Our aim is a mean nearest-neighbour distance of 2.4386 Å for GaIn2P3 (Imm2), within 0.0005 Å, by choosing the strain along [100] under uniaxial stress. We find the right setting through PBE+D3 calculations done with CP2K. Keep in mind that runs are possible at -0.75, 0, +0.75 and +1.5 % and at no other settings.

Our starting point is -0.75 %. There the result is 2.4370 Å.

We know that stretching a crystal usually moves its atoms apart. With the current value too low, this points to 0 % as the next setting, and the run there gives 2.4397 Å. Since the neighbouring settings -0.75 % and 0 % give results on either side of the target of 2.4386 Å, and both fall outside the tolerance, the search cannot succeed with the settings available. The nearer result belongs to 0 %, at 2.4397 Å. Linear interpolation between the two suggests a setting of about -0.31 %.